Among 16 crystals that contain germanium, we seek one whose shear modulus is 29.7 GPa within 3.0 GPa, calculating candidates one by one with PET-OMat-S in UPET. For each candidate, the volume per atom is known from earlier calculations and appears in the following table.

| candidate | structure | volume per atom (Å³) |
|---|---|---|
| Nb2Ge | CdI2 type | 18.48 |
| Ni3PtSiGe3 | Pm | 14.15 |
| Co4SiGe3 | R3 | 12.07 |
| Zn2AuIrGe2 | R3m | 18.50 |
| Zn2Ge2Sb3P | C2 | 27.05 |
| Ag2GePbS4 | C2/m | 20.33 |
| FeNiGe2 | Pmn2_1 | 13.42 |
| Si2GeSn | P-4m2 | 24.87 |
| Gd2AgGe2 | P4/mbm | 22.55 |
| Cr6GeSn | P-3m1 | 13.27 |
| Mg2SiGeN4 | P2_1 | 11.44 |
| Fe3Ge2 | P-6m2 | 13.68 |
| Zr2HfTiSi4Ge4 | C2 | 16.90 |
| RuMoSi3Ge | P4mm | 13.92 |
| Ru4GeP | P4mm | 14.30 |
| CaMgGeSe3 | P-6 | 26.28 |

For crystals that contain germanium, earlier results link a larger volume per atom with a lower shear modulus in most cases, which indicates where to look next. For Gd2AgGe2, the first candidate, the result is 37.9 GPa. A value that is too high calls for a larger volume per atom, so Si2GeSn, whose volume per atom is 24.87 Å³, is calculated next, giving 40.5 GPa. The step to Si2GeSn led away from the target, against the rule of thumb, so the volume per atom cannot be the whole story. The search carries on. Since the result exceeds the target, the next choice is Zn2Ge2Sb3P, whose volume per atom of 27.05 Å³ is larger. It yields 28.3 GPa. This is the crystal sought, and the search ends.